Among 11 crystals that contain mercury, one with a mean nearest-neighbour distance of 2.588 Å, within 0.010 Å, is sought. Each candidate gets its own PBE calculation in GPAW 26.7.0. Each candidate is listed with its mean atomic mass, which is already known.

```
candidate    structure  mean atomic mass (u)
Hg2SeS           P-4m2                   128
Zn4Hg5Te6S3         P1                   118
Hg3Te2Se          C222                   156
NiHg            P4/mmm                   130
Al2HgS4            I-4                    55
HgSbS2            P3m1                    97
CdHg5Se6            C2                   132
Hg4Te3S          P-43m                   152
CdHg4Te4Se         I-4                   150
Ag2HgSiTe4       I-42m                   119
Ti2CdHg        Heusler                   102
```

For crystals that contain mercury, earlier calculations found a larger mean nearest-neighbour distance mostly where the mean atomic mass is higher. The next candidate is picked on that basis.

1. The search begins with Al2HgS4, whose mean nearest-neighbour distance is 2.324 Å.
2. To raise the result, the next crystal has a higher mean atomic mass: HgSbS2, at 97 u. Its calculation gives 2.587 Å.

This is the crystal sought, and the search ends.